Among 11 crystals with the rock-salt structure, one with a linear thermal expansion coefficient at 300 K of 6 ×10⁻⁶/K, within 1 ×10⁻⁶/K, is wanted. Calculations with PBEsol in VASP treat one candidate at a time.

The following table gives the shear modulus of the candidates. The values come from earlier calculations.

\begin{tabular}{lr}
\hline
candidate & shear modulus (GPa) \\
\hline
LiI & 15 \\
LiBr & 19 \\
ZrP & 80 \\
BaS & 26 \\
LiCl & 24 \\
KI & 6 \\
LiF & 54 \\
NaF & 32 \\
TiB & 84 \\
LaAs & 42 \\
CaSe & 35 \\
\hline
\end{tabular}

Among crystals with the rock-salt structure, a higher shear modulus has in earlier results mostly gone together with a smaller linear thermal expansion coefficient at 300 K. The search draws on this tendency.

Starting with LiI, we obtain 46 ×10⁻⁶/K.

The next candidate, ZrP, has a higher shear modulus of 80 GPa, since the last result was too high. It gives 8 ×10⁻⁶/K.

A straight line through the last two results puts the target at a shear modulus of about 83 GPa. Among the remaining candidates, TiB comes nearest with 84 GPa, and it gives 6 ×10⁻⁶/K.

This value is close enough to the target of 6 ×10⁻⁶/K. The search among the crystals ends here.